Problem: find the biaxial strain in the (0001) plane at which the minimum direct gap of Sc2TiGeO6 (R3) reaches 1.78 eV within 0.01 eV. The minimum direct gap is calculated with LDA in Quantum ESPRESSO. Runs can be performed at -1, 0, +1 and +2 %, and at no other setting.

The search begins at 0 %, where the value obtained is 1.73 eV. Since the result lies below the target and one run fixes no direction, a further run is made at −1 %. It yields 1.70 eV.

A straight line through the last two runs reaches the target at about +1.7 %. The nearest available setting is +2 %, which gives 1.80 eV. The linear estimate based on the last two runs is +1.4 %. At +1 %, the nearest setting available, the result is 1.78 eV. The tolerance is met, and no further runs are needed. The search took four runs.

A complete record of the runs, in the order carried out, is given below.

\begin{tabular}{lr}
\hline
strain (\%) & minimum direct gap (eV) \\
\hline
0 & 1.73 \\
-1 & 1.70 \\
2 & 1.80 \\
1 & 1.78 \\
\hline
\end{tabular}